At which biaxial strain in the (110) plane does the strain normal to the plane of ZrW2 (cubic Laves) reach -0.494 %, within 0.090 %? We answer this with PBEsol calculations in GPAW. The search is limited to the settings -1, -0.5, +0.5 and +1 %.

At -0.5 %, the first calculation yields 0.471 %. The current result is too high, and a crystal that is stretched in a plane usually gets thinner across it. The next run therefore uses +0.5 % and yields -0.460 %. The result matches the target of -0.494 % within the tolerance, and the search stops after two runs.